The question was at which biaxial strain in the (001) plane the volume per atom of In3As2P (I-4m2) would come to 28.11 Å³, with a tolerance of 0.07 Å³. Calculations with SevenNet-l3i5 in SevenNet 0.13.0 were used to answer it. The available settings were -1.5, 0, +1.5 and +3 %, and no runs were made at other values.

A first run was made at +3 %. It gave 29.49 Å³. Because stretching a crystal usually gives it more volume, a value that was too high pointed towards +1.5 %. The run at +1.5 % gave 29.04 Å³. A straight line through the last two runs reached the target at about -1.6 %. The nearest available setting was -1.5 %, which gave 28.15 Å³. That result was close enough to 28.11 Å³, so the search stopped after three runs.